Picking a crystal from crystals that contain scandium by its band gap

We search 9 crystals that contain scandium for a band gap of 2.3 eV, within 0.1 eV, running PBE in FLEUR for one candidate at a time. All structures used here come from a prior relaxation with PBEsol.

Here are the candidates with their known mean atomic masses:

| candidate | structure | mean atomic mass (u) |
|---|---|---|
| ScNb2 | P6_3/mmc | 76.9 |
| YSc2In3N6 | Cm | 50.6 |
| ScAlO3 | R3m | 24.0 |
| Sc3InB | Pm-3m | 52.1 |
| LuScGa2O6 | P-3m1 | 45.5 |
| CuScO2 | P6_3/mmc | 35.1 |
| YSc2In2N5 | R-3m | 47.8 |
| ScPd | CsCl type | 75.7 |
| ScHfTi2Si4 | Pm | 53.9 |

For crystals that contain scandium, earlier results show that the band gap is mostly smaller where the mean atomic mass is higher. We let this guide the search. The first candidate is YSc2In2N5, with a band gap of 1.3 eV. That's too low, so next is a crystal with a lower mean atomic mass: CuScO2, at 35.1 u. It gives 2.3 eV. The result is close enough to 2.3 eV, so we have found the crystal we were after.